A worked example: screening crystals that contain oxygen by longitudinal speed of sound

Our goal is a crystal with a longitudinal speed of sound of 6.69 km/s, within 0.08 km/s, chosen from 9 crystals that contain oxygen. The calculations use PET-OMat-S in UPET, and we run them for one candidate at a time. Before we start, it helps to look at the known mean atomic mass of each candidate, listed below.

```json
[
  {"candidate": "Ba3SrO4", "structure": "Pm-3m", "mean atomic mass (u)": 70.45},
  {"candidate": "Co2Ni3O5", "structure": "R-3m", "mean atomic mass (u)": 37.39},
  {"candidate": "WMoO6", "structure": "P2_1", "mean atomic mass (u)": 46.97},
  {"candidate": "Li2VMn3O8", "structure": "C2/m", "mean atomic mass (u)": 25.54},
  {"candidate": "Y3VO6", "structure": "P-62m", "mean atomic mass (u)": 41.37},
  {"candidate": "MnCoC2O6", "structure": "R-3", "mean atomic mass (u)": 23.39},
  {"candidate": "Ba2TiSnO6", "structure": "Fm-3m", "mean atomic mass (u)": 53.72},
  {"candidate": "MgAlInO4", "structure": "R3m", "mean atomic mass (u)": 32.87},
  {"candidate": "Sr2VSbO6", "structure": "Pm", "mean atomic mass (u)": 44.39}
]
```

Earlier calculations on crystals that contain oxygen show a trend that guides our choice: crystals of this kind with a higher mean atomic mass mostly have a lower longitudinal speed of sound.

First we take MgAlInO4, for which the longitudinal speed of sound is 7.18 km/s. Since the value exceeds the target, the next candidate should have a higher mean atomic mass. The calculation for Y3VO6, whose mean atomic mass is 41.37 u, gives 6.02 km/s. From a straight line through the two most recent results, we aim for a mean atomic mass of about 36.46 u. The nearest candidate left is Co2Ni3O5, at 37.39 u, and the calculation gives 6.66 km/s. This falls within the tolerance, so the search is complete after three runs, and this crystal is our answer.